This section describes a search for the pressure at which the calculated lattice parameter a of Fe2NiSi (F-43m) equals 5.526 Å within 0.007 Å. All runs used PBEsol as implemented in VASP. Runs are available at 0, 5, 10, 15 and 20 GPa and at no other settings.

At 0 GPa, the calculated value is 5.565 Å.

The current value is too high. As pressure usually shortens the lattice parameters, the appropriate next setting is 5 GPa, and this yields 5.524 Å.

This meets the target within the tolerance, and the search is therefore complete.

Exactly 5.526 Å would be expected near 4.76 GPa, as estimated by interpolation between the runs.